### Which of the crystals of space group Pm-3m that contain oxygen has the wanted band gap

Calculations with PBE in Elk 10.4.9, one candidate at a time, should find which of 10 crystals of space group Pm-3m that contain oxygen has a band gap of 2.64 eV within 0.10 eV. A relaxation with PBEsol precedes these calculations and supplies the structures. For every candidate, we already know the mean atomic mass, listed here:

\begin{tabular}{lr}
\hline
candidate & mean atomic mass (u) \\
\hline
Na8SO3 & 22.00 \\
Ca3PbO & 68.69 \\
Ba3PbO & 127.04 \\
Na8S3O & 24.67 \\
K3AuO & 66.05 \\
Sr4SO3 & 53.82 \\
Mg3ZnO4 & 25.29 \\
Sr3PbO & 97.21 \\
BaSr3O4 & 58.02 \\
Ba3SrO4 & 70.45 \\
\hline
\end{tabular}

Among crystals of space group Pm-3m that contain oxygen, a higher mean atomic mass mostly goes with a smaller band gap, as earlier results show. The search uses this to choose its candidates.

The first candidate, BaSr3O4, gives 2.45 eV. Too low, so we pick a crystal with a lower mean atomic mass, namely Sr4SO3 at 53.82 u. It yields 2.69 eV. Sr4SO3 reaches 2.69 eV, close enough to 2.64 eV, and so ends the search after two runs.